**Crystals that contain lead screened for a target effective electron mass**

Among 11 crystals that contain lead, one with an effective electron mass of 0.18 mₑ to within 0.01 mₑ was sought. Candidates were calculated one at a time with PBE in the unnamed plane-wave code.

For reference, the table below lists the minimum direct gap of all candidates, taken from earlier calculations.

| candidate | minimum direct gap (eV) |
|---|---|
| Cs2RbPb3I9 (P-3m1) | 1.478 |
| Ba2TiPbO6 (P4mm) | 1.289 |
| CdPbTe2 (P-4m2) | 1.233 |
| ZrHf2Pb3O9 (P-3m1) | 2.460 |
| Si3PbO8 (Cmmm) | 1.530 |
| Li2Nb2PbO7 (I4/mmm) | 2.222 |
| TaAlPb2O6 (Fm-3m) | 2.744 |
| CsPbBr3 (cubic perovskite) | 1.788 |
| HgPbS2 (P3m1) | 0.798 |
| ZrSnPb2O6 (Fm-3m) | 2.474 |
| Ba4Zr5PbO15 (Cmmm) | 3.389 |

Since, for crystals that contain lead, a larger minimum direct gap has mostly been found together with a larger effective electron mass, this trend served as a guide for the choice.

1. Calculation starts with CdPbTe2, which gives 0.25 mₑ.
2. The value lies above the target. The search therefore moves to HgPbS2, whose minimum direct gap of 0.798 eV is smaller, and obtains 0.18 mₑ.

Hence this crystal is the one being looked for, and no further candidates need to be examined.